At what strain along [001] under uniaxial stress does the density of MoP2 (C2/m) come to 6.07 g/cm³, within 0.01 g/cm³? Calculations with HSE06 in the unnamed code answer this. The computed data cover only the settings -2.4, -1.2, 0, +1.2 and +2.4 %.

At +1.2 % the result is 6.09 g/cm³. The value so far is too high. Since stretching a crystal usually lowers its density, the next run uses +2.4 %, which gives 6.04 g/cm³. The target of 6.07 g/cm³ falls between the results of the neighbouring settings +1.2 % and +2.4 %, and the search ends without a setting that meets it. Linear interpolation suggests about +1.7 %. Of the two, +1.2 % is closer, with 6.09 g/cm³.